Finding a crystal with a target effective electron mass among crystals of space group Fm-3m

We search 11 crystals of space group Fm-3m for an effective electron mass of 0.644 mₑ, allowing 0.010 mₑ. The effective electron mass of each candidate is computed separately with PBE in SIESTA.

Earlier calculations already provide the minimum direct gap for every candidate, listed here.

| candidate | minimum direct gap (eV) |
|---|---|
| Y2AlBiO6 | 1.86 |
| BaSrZr2O6 | 3.12 |
| Ba2TaAlO6 | 3.54 |
| Cs2NaYF6 | 6.96 |
| Cs2KInI6 | 1.15 |
| NaLiTa2O6 | 2.19 |
| KYHf2O6 | 2.50 |
| La2ScAlO6 | 3.18 |
| ZrGe2SnO6 | 1.48 |
| K2NbSbO6 | 1.52 |
| SrTi2SnO6 | 1.62 |

Candidates are chosen using a trend seen in earlier results for crystals of space group Fm-3m. Those with a larger minimum direct gap mostly show a larger effective electron mass. The calculation for ZrGe2SnO6, the first candidate, yields an effective electron mass of 0.305 mₑ. Too low. The next choice is Ba2TaAlO6, whose minimum direct gap of 3.54 eV is larger, and its result is 0.887 mₑ. From the last two results, a linear estimate points to a minimum direct gap of roughly 2.68 eV. Among those left, KYHf2O6 is closest with 2.50 eV. It returns 0.532 mₑ. The straight line through the last two results reaches the target at a minimum direct gap of about 2.83 eV. Next is BaSrZr2O6, whose minimum direct gap of 3.12 eV is nearest, and the result is 0.495 mₑ. Contrary to the rule of thumb, the result for BaSrZr2O6 is further from the target. So the minimum direct gap does not fully determine the outcome. The search goes on. Since the value is below the target, we turn to La2ScAlO6, with a larger minimum direct gap of 3.18 eV. It returns 0.646 mₑ. This is within the tolerance, so this crystal is the one sought.